### Screening crystals of space group Imma for a target volume per atom

I ask which of 16 crystals of space group Imma has a volume per atom of 13.609 Å³, within 0.200 Å³, and calculate the volume per atom for one candidate at a time with rigid-ion Morse in LAMMPS 22 Jul 2025.

The table below gives the known mean atomic mass of all candidates.

| candidate | mean atomic mass (u) |
|---|---|
| Zn2SnO4 | 44.8 |
| MgCoGeO4 | 31.4 |
| TiMnNiO4 | 32.2 |
| BaZrSn2O7 | 52.5 |
| CrFeCoO4 | 33.0 |
| CaMnSnO4 | 39.7 |
| CaZrO3 | 35.9 |
| SrZrO3 | 45.4 |
| BaZrGe2O7 | 44.2 |
| MgZnSnO4 | 38.9 |
| BaZrTi2O7 | 39.7 |
| Mg2TiO4 | 22.9 |
| Mg3ZnO4 | 25.3 |
| MgZrO3 | 32.7 |
| ScAlO3 | 24.0 |
| BaZrO3 | 55.3 |

Earlier results for crystals of space group Imma show that those with a higher mean atomic mass mostly have a larger volume per atom, and I use this to guide the choice.

The first candidate is Zn2SnO4, and its volume per atom comes out as 11.300 Å³.

Since the result lies below the target, I choose a candidate with a higher mean atomic mass. It is BaZrO3 (55.3 u), and the result is 14.778 Å³.

A linear estimate from the last two results places the target near a mean atomic mass of 51.8 u. The closest remaining candidate is BaZrSn2O7 (52.5 u). It gives 13.586 Å³.

So this is the crystal the search was meant to find.